To find the strain along [001] under uniaxial stress at which the volume per atom of HfGe2SnO8 (I-4) comes to 10.39 Å³, give or take 0.01 Å³, I did a series of PBEsol runs in VASP 6.6.1. I have -1.6, -0.8, 0, +0.8 and +1.6 % to choose from when setting up runs, and nothing in between.

First run: 0 %, result 10.31 Å³. The result so far is too low. Since stretching a crystal usually gives it more volume, I moved to +0.8 %, which gives 10.35 Å³.

From a linear estimate over the last two runs, the target should be near +1.60 %. The nearest setting I can use is +1.6 %: 10.40 Å³. This meets the target of 10.39 Å³ within the tolerance, and I stopped after three runs.